**Search over biaxial strain in the (010) plane for a chosen band gap of MgZnO2 (Cm)**

I want the biaxial strain in the (010) plane that brings the band gap of MgZnO2 (Cm) to 1.721 eV, within 0.005 eV, and I find it through PBEsol calculations in VASP. In this workflow I am limited to the settings -1, -0.5, 0, +0.5 and +1 %.

I start at 0 %, which gives 1.760 eV.

Since the result is too high and one point does not show the direction, I add a run at +1 %. It yields 1.687 eV.

Drawing a straight line through the last two points, I expect the target at about +0.53 %. The run at +0.5 %, the nearest setting, gives 1.724 eV.

This result is close enough to the target of 1.721 eV, and I end the search after three runs.

All runs described so far are summarized below, listed in the order they were made.

```
strain (%),band gap (eV)
0,1.760
1,1.687
0.5,1.724
```